Goal: find which of 15 crystals of space group Imm2 that contain platinum has a bulk modulus of 65.9 GPa, within 7.0 GPa. Candidates are calculated one at a time with MACE-MPA-0 in MACE.

For each candidate, the formation energy from earlier calculations is listed below.

```
candidate	formation energy (eV/atom)
Co3PtRuSi10	-0.4360
CoPt	-0.0741
NiPtRuSi6	-0.3930
EuAlGa2Pt	-0.7658
MgHfFe2Pt2	-0.5239
HfPtSe2S2	-0.8037
VNiPt	-0.4253
LaSmPt2Rh2	-0.9177
NbNiPt	-0.5056
CoNiPtSi6	-0.4216
Al2CoPt2	-0.5362
FeCoPt	-0.0967
NiPtMo	-0.2544
La2AlPtSi2	-0.9391
EuZn2AlPt	-0.5966
```

Among crystals of space group Imm2 that contain platinum, a higher formation energy has mostly gone with a higher bulk modulus in earlier results, and the choice follows this.

1. FeCoPt comes first and gives 201.8 GPa.
2. Above target. The next candidate, EuZn2AlPt, has a lower formation energy of -0.5966 eV/atom and gives 65.1 GPa.

That matches the target of 65.9 GPa, so this crystal is the one sought. The search ends after two runs.